The question is what strain along [010] under uniaxial stress brings the transverse strain of In4SbAs2P (Amm2) to −0.22 %, give or take 0.04 %. It is settled by r2SCAN calculations in the unnamed plane-wave code. The choice is restricted to -1.6, -0.8, +0.8 and +1.6 %.

Starting at −0.8 %, the value comes out at 0.22 %. The value so far is too high. Since a crystal that is stretched in one direction usually shrinks across it, the next setting is +0.8 %, on the side this points to. It gives −0.22 %. The result is within the tolerance. The search is complete after two runs.